## Determination of the share of S replaced by Se yielding a specified lattice parameter c for NaCu4S4 (P-3m1)

For NaCu4S4 (P-3m1), the share of S replaced by Se that brings the lattice parameter c to 12.58 Å within 0.03 Å was sought through calculations with PET-OMat-S in UPET. No settings other than 0, 25, 50, 75 and 100 % can be used in the calculations.

The first run, at 100 %, gave 12.74 Å. Since the first run, at the outermost setting, gave too high a value, only one direction was left open. Accordingly, 75 % was examined next, and 12.58 Å was obtained. The value agrees with the target of 12.58 Å within the tolerance, and the search was therefore stopped after two runs.